This section looks for the strain along [0001] under uniaxial stress at which Ga3Cu2 (P-3m1) has a maximum zone-centre phonon frequency without LO shift of 214.56 cm⁻¹. A deviation of 1.00 cm⁻¹ is allowed. The calculations use HSE06 in the unnamed plane-wave code. We were limited to runs at 0, +0.75, +1.5 and +2.25 %.

The search begins at 0 %. Here the result is 222.59 cm⁻¹.

A value above the target at the end of the range leaves only one direction open. The run with +1.5 % comes next and gives 207.78 cm⁻¹.

The last two runs define a straight line. This line reaches the target at roughly +0.81 %. The run at the nearest setting, +0.75 %, gives 215.24 cm⁻¹.

This result is within the tolerance of the target. The search ends here.